The lattice parameter a of Sc3AlO6 (R3) is to be brought to 5.17 Å, within 0.01 Å, by varying the share of Sc replaced by Ga. Each run is a PBE calculation in VASP. Runs are possible only at the following settings: 0, 33.3, 66.7 and 100 %.

A first run at 100 % yields 5.00 Å. The value from the first run, taken at an end of the range, is too low. This leaves the settings on one side only, and 66.7 % comes next, giving 5.08 Å. Drawing a straight line through the last two results puts the target near 29 %. The run at 33.3 %, the nearest setting, gives 5.17 Å. This matches the target of 5.17 Å within the tolerance, so the search ends after three runs.